Which of these 16 crystals of four elements reaches a formation energy of −0.8843 eV/atom, to within 0.1000 eV/atom? Candidates were calculated one by one, LDA in SIESTA 5.4.2.

The mean nearest-neighbour distance of each candidate is known from earlier calculations:

```
candidate    structure  mean nearest-neighbour distance (Å)
Ga2Cd3SnO8          Cm                                2.022
Al4SiSnO10        Amm2                                1.820
GaInBiSb           R3m                                2.740
Al2CuAsS2        I-4m2                                2.301
PdPtSiGe        Pmc2_1                                2.452
GaIn4Sb3P2          Cm                                2.573
TiCrAlC          P-3m1                                2.160
ScSbTe2S           R3m                                2.798
TiAl9Ni2Pt3         R3                                2.473
Sr2HfSnO6       P4/mmm                                2.189
RbHg2AsSe        I-4m2                                2.723
BaSrTl4O4         P2/m                                2.549
Ti2V2CN          I-4m2                                1.971
AlIn3As2P2          C2                                2.452
WMo3Te7S            Pm                                2.670
ZrHfCN             R3m                                2.270
```

In crystals of four elements, the mean nearest-neighbour distance and formation energy have mostly moved together in earlier results: a larger mean nearest-neighbour distance, a higher formation energy. That is used to pick the next candidate.

The calculated formation energy of Al4SiSnO10, the first candidate, is −3.0076 eV/atom. That is below target. Next is PdPtSiGe, with a larger mean nearest-neighbour distance of 2.452 Å. Result: −0.5731 eV/atom. A straight line through the last two results puts the target at a mean nearest-neighbour distance of about 2.371 Å. The closest remaining candidate is Al2CuAsS2 (2.301 Å), which gives −0.7948 eV/atom. This crystal meets the target within the tolerance. Total: three runs.